Finding a target band gap among crystals of four elements

Among 15 crystals of four elements, one is sought whose band gap lies within 0.07 eV of 0.92 eV. Candidates are calculated one after the other, using PBEsol in CP2K 2026.2. The formation energies of the candidates come from earlier calculations. They are as follows.

| candidate | formation energy (eV/atom) |
|---|---|
| YAuSeO (R3m) | -1.485 |
| LiZnPTe4 (I-4) | -0.247 |
| Zr3Ru2WSi3 (Amm2) | -0.867 |
| WMo2TeO12 (Imm2) | -1.573 |
| Pb4TeSeS2 (P2/m) | -0.554 |
| K2TaNbO6 (Amm2) | -2.700 |
| AlCoTeSe (P3m1) | -0.101 |
| YScAl2N4 (C2) | -1.530 |
| TiMoCN (R3m) | -0.874 |
| Ba2SrSn3O9 (P4/mmm) | -2.170 |
| Ta2Au2P3Cl3 (Amm2) | -0.434 |
| La2LuAlO6 (C2/m) | -3.397 |
| Cd4Te2SeS (Amm2) | -0.454 |
| Ba2ZrTiS6 (Fm-3m) | -1.777 |
| CsLuSeS (P2/m) | -1.767 |

Within crystals of four elements, the band gap is mostly smaller where the formation energy is higher. Earlier results show this trend. It guides which candidate comes next.

The search starts with K2TaNbO6. The result is 1.69 eV. Above the target. The search turns to Ba2SrSn3O9, whose formation energy is -2.170 eV/atom, a higher value. Its result is 0.91 eV. The search ends with this crystal, after two runs. Its result is within the tolerance.